For In3Au2PdSn6 (Cm), we search for the biaxial strain in the (100) plane that brings the strain normal to the plane to 2.093 %, accepting any result within 0.200 %. All runs use PBEsol in the unnamed plane-wave code. Runs are available at -1.5, -0.75, +0.75 and +1.5 % and at no other settings.

The search opens with a run at +1.5 %, which gives -2.157 %. The value obtained so far is too low. Since a crystal that is stretched in a plane usually gets thinner across it, the next run uses -0.75 %, which gives 1.129 %. The linear estimate from the last two runs is about -1.41 %. The nearest setting we can use is -1.5 %, and it gives 2.157 %. That is within the tolerance, and the search stops here, after three runs in total.